What we want is the thickness of a film with (001) faces at which Na2S (Pnma) has an ionisation energy of 3.01 eV, give or take 0.04 eV. To find it, we run PBE+D4 calculations in VASP. Before any of these calculations, the crystal structures had been relaxed with PBEsol, which is another method. The runs available to us cover 4.2, 8.3, 12.5 and 16.6 Å, and nothing in between.

At 8.3 Å, the first calculation comes out at 3.78 eV. Higher than we want. A single run can't show the direction, so we take 16.6 Å next and get 3.92 eV.

Going that way made it worse, so we switch to 4.2 Å, on the other side, and get 3.03 eV. Here the result is inside the tolerance, and the search is done after three runs.